For YScAlN3 (Imm2), the strain along [001] under uniaxial stress is to be found at which the mean nearest-neighbour distance equals 2.166 Å within 0.001 Å. Runs are made with r2SCAN in VASP. Only the settings 0, +1.2, +2.4 and +3.6 % can be used for runs.

A first calculation is made at 0 %, with the result 2.157 Å. So far the value is too low. It is known that stretching a crystal usually moves its atoms apart, and the search is therefore moved to +2.4 %, where 2.171 Å results. From a straight line through the two latest points, the target is expected at about +1.5 %. A run at +1.2 %, the nearest possible setting, gives 2.166 Å. The tolerance is met, and no further runs are needed. In all, three runs were made.

A complete record of the runs, arranged in the order of execution, is given in the table below.

\begin{tabular}{lr}
\hline
strain (\%) & mean nearest-neighbour distance (Å) \\
\hline
0 & 2.157 \\
2.4 & 2.171 \\
1.2 & 2.166 \\
\hline
\end{tabular}